Finding the thickness of a film with (001) faces that gives BaO2 (I4/mmm) the wanted minimum direct gap

For BaO2 (I4/mmm), we search for the thickness of a film with (001) faces that gives a minimum direct gap of 2.746 eV, with a tolerance of 0.020 eV. The calculations use MS2 in VASP 6.6.1. We did not relax the structures with the same method. They had already been relaxed with PBE. Calculations are limited to this set: 3.5, 6.9, 10.4 and 13.8 Å.

Starting at 10.4 Å, we obtain 2.792 eV.

That is too high. One run does not tell us which way to go, so we make a second run at 3.5 Å, which gives 3.228 eV.

The result moved the wrong way, so we turn around and run at 13.8 Å. This gives 2.747 eV.

That is close enough to 2.746 eV, and the search ends after three runs.